The question considered is which of 8 crystals of the CdI2 type reaches a minimum optical phonon frequency of 254.7 cm⁻¹, with a tolerance of 4.0 cm⁻¹. The minimum optical phonon frequency is computed candidate by candidate, with PBE in CP2K.

The mean nearest-neighbour distance of each candidate is known from earlier calculations and is listed below.

| candidate | mean nearest-neighbour distance (Å) |
|---|---|
| RhTe2 | 2.6966 |
| IrTe2 | 2.7010 |
| V2C | 2.0232 |
| Cr2C | 1.9563 |
| Al2Cu | 2.5721 |
| Ta2C | 2.1876 |
| Nb2C | 2.1966 |
| Al2Co | 2.4562 |

The search draws on a tendency seen in earlier results for crystals of the CdI2 type, where those with a larger mean nearest-neighbour distance mostly have a lower minimum optical phonon frequency. The first candidate is Ta2C, with a minimum optical phonon frequency of 124.5 cm⁻¹. Too low, so the search moves to a smaller mean nearest-neighbour distance. Cr2C, with 1.9563 Å, gives 256.0 cm⁻¹. This value lies within the tolerance, which identifies the crystal sought. The search stops after two runs.